Which of 9 crystals of space group Cm has a band gap of 4.1 eV, within 0.1 eV? I worked through them one at a time with r2SCAN0 calculations in the unnamed plane-wave code.

These are the candidates and their mean atomic mass, which I already had.

```
candidate    mean atomic mass (u)
ZnAg2SnSe3S                    84
MgCdTe2                        98
MgCdS2                         50
Mg2Cd2Te3S                     86
ZnAu2SnSe3S                   106
Mg2Cd2TeS3                     62
MgCdTeS                        74
ZnCu2SnSe3S                    73
Ca3NbVO8                       30
```

Among crystals of space group Cm, a higher mean atomic mass has mostly gone with a smaller band gap in earlier results. I relied on that when picking candidates.

1. The first candidate is Ca3NbVO8, and its band gap comes out as 6.4 eV.
2. This is too high, so a crystal with a higher mean atomic mass is next: Mg2Cd2TeS3, with 62 u. It gives 2.8 eV.
3. Fitting a straight line to the last two results, the target should be at a mean atomic mass of roughly 50 u. The closest remaining candidate is MgCdS2 (50 u), which gives 4.1 eV.

So this crystal is the answer, after three runs.